Finding a crystal with a chosen band gap among crystals of space group I4_1/amd

Which of these 8 crystals of space group I4_1/amd has a band gap of 5.9 eV, within 0.1 eV? We calculate the band gap with optB88-vdW in CP2K, one candidate at a time. From earlier calculations we already know the volume per atom of every candidate. These values are collected in the following table.

| candidate | volume per atom (Å³) |
|---|---|
| SiO2 | 8.751 |
| TiO2 | 11.609 |
| AuBr | 29.020 |
| ZrO2 | 14.634 |
| HfSiO4 | 10.773 |
| GeO2 | 10.964 |
| SrSi2 | 22.924 |
| HfO2 | 13.880 |

Earlier results for crystals of space group I4_1/amd show that those with a larger volume per atom mostly have a smaller band gap. We use this to guide the choice.

Our first calculation is for ZrO2, with a result of 3.9 eV.

The result is below the target, so the next candidate should have a smaller volume per atom. We take SiO2, whose volume per atom is 8.751 Å³, and get 5.9 eV.

So this crystal fits the target within the tolerance, and we stop here.